Fe14CoNi (Cmmm): setting the net spin moment per atom by biaxial strain in the (001) plane

At which biaxial strain in the (001) plane does the net spin moment per atom of Fe14CoNi (Cmmm) reach 2.219 μB, within 0.004 μB? Calculations with PBEsol in VASP answer this. Runs are possible only at -1, 0, +1 and +2 %.

A first calculation at 0 % returns 2.190 μB. Since the value is too low and a single run cannot tell the direction, +2 % is tried next, giving 2.245 μB. Following a straight line through the last two runs leads to about +1.1 %. At +1 %, nearest to that, the result is 2.219 μB. The target of 2.219 μB is met within the tolerance, and the search is complete after three runs.